### Matching a wanted minimum optical phonon frequency within a set of crystals of space group R3m

The question was which of 9 crystals of space group R3m had a minimum optical phonon frequency of 40 cm⁻¹, within 3 cm⁻¹. The minimum optical phonon frequency was calculated with PET-OMat-S in UPET, one candidate at a time.

Values of the bulk modulus, known for each candidate from earlier work, are given in the table below.

| candidate | bulk modulus (GPa) |
|---|---|
| Zn5TeSeS3 | 58.0 |
| GaB4PN4 | 237.3 |
| InPd2BiSb2 | 77.6 |
| TiAl3Ni3Mo | 151.1 |
| HfWCN | 293.4 |
| Co3Ni3Pt | 207.3 |
| Mg2ZnNiSn2 | 58.0 |
| Y2Pd2SiTe | 79.4 |
| GaIn4Sb3P2 | 43.3 |

In choosing among the candidates, use was made of earlier results for crystals of space group R3m: those with a higher bulk modulus had mostly shown a higher minimum optical phonon frequency.

The first candidate was HfWCN, whose minimum optical phonon frequency came out at 112 cm⁻¹. The result exceeded the target, and a candidate with a lower bulk modulus was chosen, TiAl3Ni3Mo at 151.1 GPa. This gave 86 cm⁻¹. This was too high, so a crystal with a lower bulk modulus was taken next: GaIn4Sb3P2, whose bulk modulus was 43.3 GPa. It gave 25 cm⁻¹. By a linear estimate through the last two results, the target lay at a bulk modulus of about 69.8 GPa. Of those not yet calculated, InPd2BiSb2, at 77.6 GPa, came closest. It gave 40 cm⁻¹. This crystal matched the target, and the search was complete after four runs.